On the biaxial strain in the (0001) plane at which SiGe2Sn (P31m) attains a prescribed in-plane stress

For SiGe2Sn (P31m), the aim is an in-plane stress of -2.4 GPa, within 0.4 GPa, and the quantity to be varied is the biaxial strain in the (0001) plane. The calculations were carried out at the PBEsol level in VASP. Calculations are, however, available only at -3, -1.5, +1.5 and +3 %, so the answer must be drawn from these settings alone.

Starting at +1.5 %, one obtains 2.1 GPa. -3 % is the setting taken next. The reasoning is straightforward: the value is at present too high, and more stretching needs more tensile stress. At -3 % the calculation gives -4.8 GPa. A linear estimate from the last two points places the target near -1.4 %, so the next run is at -1.5 %, the closest setting available. It gives -2.2 GPa. With the target met to within the tolerance, nothing further is required.